In this exercise, the biaxial strain in the (0001) plane is varied until the maximum zone-centre phonon frequency without LO shift of Ti3Al (P6_3/mmc) lies within 1 cm⁻¹ of 347 cm⁻¹. The maximum zone-centre phonon frequency without LO shift is calculated with r2SCAN in VASP. For this exercise, the available settings are limited to -2.25, -1.5, -0.75 and 0 %.

A first calculation at 0 % yields 319 cm⁻¹. Since the starting setting was an extreme one and its result came out too low, the search can only move in one direction. Trying −1.5 % gives 337 cm⁻¹. Next, a linear estimate from the last two runs gives about −2.33 %, so the run is made at −2.25 %. It gives 347 cm⁻¹. The target of 347 cm⁻¹ is now met within the tolerance, and the search is complete.